To find the biaxial strain in the (0001) plane that brings the volume per atom of NbMo3Se4S4 (P3m1) to 20.14 Å³ (within 0.07 Å³), I ran a series of PBE+D3(BJ) calculations in VASP 6.6.1. My runs are limited to 0, +1.5, +3 and +4.5 %, with nothing in between.

At 0 % the first calculation gives 18.77 Å³. The current value is too low. I went to +1.5 % because stretching a crystal usually gives it more volume, and that run returned 19.23 Å³. From a linear estimate on the last two runs, the target should be at about +4.5 %. I went with +4.5 %, the nearest option, and it gives 20.17 Å³. Since this is within the tolerance, I ended the search here.

Here are all the runs I just described, in the order I made them:

| strain (%) | volume per atom (Å³) |
|---|---|
| 0 | 18.77 |
| 1.5 | 19.23 |
| 4.5 | 20.17 |